## Progress on matching a set elastic constant C12 among crystals of space group P3m1

Our aim was to identify, among 9 crystals of space group P3m1, a crystal with an elastic constant C12 of 35.5 GPa to within 4.0 GPa. Each candidate's elastic constant C12 was calculated in turn with MACE-MPA-0 in MACE 0.3.16.

The table below lists the volume per atom of the candidates, taken from calculations carried out earlier.

\begin{tabular}{lr}
\hline
candidate & volume per atom (Å³) \\
\hline
Ge5C7 & 11.6 \\
Mg6TeSe4S & 27.6 \\
MgZnCuO3 & 12.2 \\
MgCu3O4 & 11.8 \\
Ga2AsN & 17.3 \\
CoCuAgIr & 14.1 \\
Ge11Sn & 24.3 \\
GaInBi2 & 35.9 \\
Pb4Te2SeS & 40.2 \\
\hline
\end{tabular}

Among crystals of space group P3m1, a larger volume per atom has generally gone together with a lower elastic constant C12 in earlier results, so the search was steered accordingly.

For GaInBi2, the first candidate, the elastic constant C12 turned out to be 27.4 GPa. With the value below the target, we moved to Mg6TeSe4S, whose volume per atom of 27.6 Å³ is smaller, and found 37.9 GPa. This brought the search to an end after two runs: Mg6TeSe4S gives 37.9 GPa, as close to 35.5 GPa as required.